Screening crystals of space group Imm2 for their maximum zone-centre phonon frequency without LO shift

Which of 14 crystals of space group Imm2 has a maximum zone-centre phonon frequency without LO shift of 679 cm⁻¹, within 10 cm⁻¹? To find out, the maximum zone-centre phonon frequency without LO shift is calculated with MACE-MPA-0 in MACE 0.3.16 for one candidate at a time. The table below lists the mean nearest-neighbour distance of each candidate, as known from earlier calculations.

```
candidate   mean nearest-neighbour distance (Å)
GaIn2P3                                    2.46
KLaRu2O6                                   2.10
YScAlN3                                    2.16
ZrHf4C2N3                                  2.26
ZrNb2V2N5                                  2.11
Al4GaIn2P7                                 2.41
HfTi3Si8                                   2.51
YSc2In2N5                                  2.29
NaInCuS3                                   2.42
MnGe3Se2S2                                 2.61
Ga2B3P5                                    2.06
Ga3BiAsP                                   2.50
Ga2WB2                                     2.02
BaZrAl2O6                                  2.01
```

Earlier results for crystals of space group Imm2 show that those with a larger mean nearest-neighbour distance mostly have a lower maximum zone-centre phonon frequency without LO shift. We use this to guide the choice among the candidates. Starting with GaIn2P3, we obtain a maximum zone-centre phonon frequency without LO shift of 332 cm⁻¹. The result lies below the target, and we therefore turn to a crystal with a smaller mean nearest-neighbour distance: BaZrAl2O6, whose mean nearest-neighbour distance is 2.01 Å. It gives 728 cm⁻¹. A linear estimate based on the last two points places the target at a mean nearest-neighbour distance of roughly 2.07 Å. We therefore calculate Ga2B3P5, whose mean nearest-neighbour distance of 2.06 Å is closest, and obtain 488 cm⁻¹. The linear estimate from the last two results is a mean nearest-neighbour distance of about 2.02 Å. Among the remaining crystals, Ga2WB2, with 2.02 Å, is nearest, and its value is 684 cm⁻¹. Since the result falls within the tolerance, the search ends with this crystal.